The question here is at which biaxial strain in the (0001) plane the mean nearest-neighbour distance of MgZnPI (P3m1) reaches 2.4456 Å, within 0.0010 Å. We answer it with AM05 calculations in SIESTA. The calculations are restricted to the following settings: -0.8, 0, +0.8 and +1.6 %.

Starting at +1.6 %, we obtain 2.4606 Å. Because stretching a crystal usually moves its atoms apart, a result that is too high tells us which side of the range to try next. We therefore choose 0 % and obtain 2.4456 Å. This lies within the tolerance, which completes the search.